Which strain along [1-100] under uniaxial stress gives BN (P6_3/mmc) the uniaxial stress we want?

At which strain along [1-100] under uniaxial stress does the uniaxial stress of BN (P6_3/mmc) reach 8.2 GPa, within 1.0 GPa? I answer this with rVV10 calculations in Quantum ESPRESSO 7.5. Keep in mind that the calculations cover just -1.5, -0.75, +0.75 and +1.5 %. Values in between were not computed.

At +1.5 %, the first result is 12.0 GPa. The value so far is too high. Since more stretching needs more tensile stress, I know which side to search on, and I try -0.75 % next. It gives -6.2 GPa. According to a linear estimate from the last two runs, about +1.03 % should hit the target. The nearest available choice is +0.75 %. It yields 6.1 GPa. Neither +0.75 % nor +1.5 % gives a result within the tolerance, although they are neighbours and 8.2 GPa lies between their results. There is no setting in between to try. The closest is +0.75 %, at 6.1 GPa, and a straight line between the two results suggests about +1.02 %.